### Looking through films with (10-10) faces for a given ionisation energy

Here we search among 13 films with (10-10) faces for one with an ionisation energy of 5.6 eV, within 0.1 eV. Each candidate is calculated in turn with r2SCAN in GPAW. For each candidate, the band gap is available from previous calculations and is listed below.

```
candidate,crystal structure,film,band gap (eV)
HgSe(10-10),P3_121,13.5 Å,1.371
Ga6SbAs5(10-10),P31m,12.1 Å,1.326
CdPbSe2(10-10),P6_3mc,11.0 Å,1.677
InN(10-10),wurtzite,12.4 Å,0.338
Cs2MgCdBr6(10-10),P-3m1,13.1 Å,4.055
AlN(10-10),wurtzite,10.8 Å,3.211
ZnSe(10-10),wurtzite,6.9 Å,2.389
AlGaInAs3(10-10),P6_3mc,7.1 Å,1.268
MgTe(10-10),wurtzite,7.9 Å,3.129
HgTe(10-10),wurtzite,8.0 Å,1.009
GeSn(10-10),wurtzite,"3.7 Å, H-capped",1.592
Cs3BrCl2(10-10),P-3m1,8.6 Å,4.189
InSb(10-10),wurtzite,4.0 Å,1.415
```

For films with (10-10) faces, earlier results suggest that the ionisation energy is mostly higher where the band gap is larger. We let this guide the search.

Our first choice is Cs2MgCdBr6(10-10). Its ionisation energy is 6.1 eV. Too high, so we move to a smaller band gap and try ZnSe(10-10) (2.389 eV). Its result is 5.9 eV. To bring the result down, we choose GeSn(10-10), whose band gap is smaller at 1.592 eV. The calculation gives 5.0 eV. A straight line through the last two results puts the target at a band gap of about 2.123 eV. Of the candidates left, CdPbSe2(10-10) comes nearest (1.677 eV), and it gives 5.5 eV. So this is the crystal in question, and no further candidates need to be checked.